My question here is which of 9 crystals that contain copper reaches an elastic constant C12 of 31 GPa, with a tolerance of 4 GPa. I answered it by calculating candidates one after another with MACE-MPA-0 in MACE. Earlier calculations provide the volume per atom of every candidate, and I collect them here.

```
candidate          volume per atom (Å³)
CuIr (P3m1)                       13.47
AlCu2Ru (P4/mmm)                  12.91
Cu3Ag3Sn2 (R3m)                   17.10
Ti2GaCuO6 (R3)                    10.56
Li2InCu (F-43m)                   15.98
NiCu3Ag2Sn2 (R3m)                 16.00
CdCu2Sn (P-6m2)                   19.23
TaCu (WC type)                    15.23
Mg3Zn2CuO6 (P3m1)                 12.17
```

My choice is guided by earlier results for crystals that contain copper, in which those with a larger volume per atom mostly show a lower elastic constant C12.

A first calculation, for Mg3Zn2CuO6, gives 112 GPa. Since the value exceeds the target, the next candidate should have a larger volume per atom. I chose Li2InCu (15.98 Å³) and obtained 33 GPa. This is the crystal I was looking for, so the search ends here, after two runs.